The question is which of 16 crystals of space group Cm has an effective electron mass of 0.45 mₑ, within 0.02 mₑ. The effective electron mass is calculated for one candidate at a time with r2SCAN in the unnamed code. Prior to these calculations, the structures had been relaxed with PBE. For each candidate, the minimum direct gap has already been calculated. The values are as follows.

```
candidate   minimum direct gap (eV)
In8TeSeS6                     1.801
Lu2TaPO8                      3.795
Zn4Te2SeS                     1.438
GaAlSb2                       0.628
ZrHfGe2O8                     4.337
Zn2Al3InO8                    2.639
Al2Ga3InN6                    2.076
Y2SiGeO7                      4.991
Al5Sb2As2P                    1.446
ZnSiO3                        1.298
Ga3InO6                       2.319
Al2SiGeO7                     4.169
Al3In2BN6                     2.108
Al3Ga2BN6                     3.744
HfGe2SnO8                     3.104
GaAlN2                        3.229
```

Among crystals of space group Cm, earlier results indicate that a larger minimum direct gap mostly goes with a larger effective electron mass. The search uses this as a guide.

The first calculation concerns Zn2Al3InO8. Its effective electron mass comes out at 0.31 mₑ. Since the value falls short of the target, the next candidate should have a larger minimum direct gap. The calculation for GaAlN2, whose minimum direct gap is 3.229 eV, gives 0.25 mₑ. With GaAlN2, the search moved away from the target rather than toward it, in contradiction to the rule of thumb. Evidently more than the minimum direct gap is involved. The search is carried on from here. As the value is too low, a candidate with a larger minimum direct gap is selected, namely Al2SiGeO7, with 4.169 eV. Its result is 0.45 mₑ. This lies within the tolerance, and the crystal is accordingly the one being looked for.